We look for a crystal with a volume per atom of 15.2 Å³, within 0.2 Å³, among 13 crystals that contain vanadium, calculating one candidate after another with r2SCAN in VASP.

For every candidate, the mean atomic mass is known in advance:

\begin{tabular}{lrr}
\hline
candidate & structure & mean atomic mass (u) \\
\hline
TaVO4 & Pmn2\_1 & 49 \\
Ti2NbVO8 & C222 & 31 \\
V4MoSi3 & I4/mcm & 48 \\
Zr2VW3Si3 & Amm2 & 97 \\
V6InSn & Pm-3 & 67 \\
ZrVP & Pnma & 58 \\
Cs2V2I3Br3 & P-6m2 & 99 \\
HfTi4VN6 & P3m1 & 42 \\
VZnAsO6 & Cm & 32 \\
TiNbV2Si8 & Pmm2 & 39 \\
V3Cr3Si2 & R32 & 46 \\
Ta3VO10 & Amm2 & 54 \\
Ti2NbVSi8 & C222 & 39 \\
\hline
\end{tabular}

Looking at earlier results for crystals that contain vanadium, a higher mean atomic mass generally comes with a larger volume per atom. This trend, limited to crystals that contain vanadium, shapes the search. First up is Ti2NbVSi8: its volume per atom comes out at 13.7 Å³. That is too low, so the next candidate should have a higher mean atomic mass: HfTi4VN6, with 42 u. It gives 9.7 Å³. The result for HfTi4VN6 moved away from the target, against the rule of thumb, so the mean atomic mass is not all that counts. The search goes on. To bring the value up, the next choice has a higher mean atomic mass: ZrVP, at 58 u, giving 15.3 Å³. This is the crystal being sought, so the search ends here.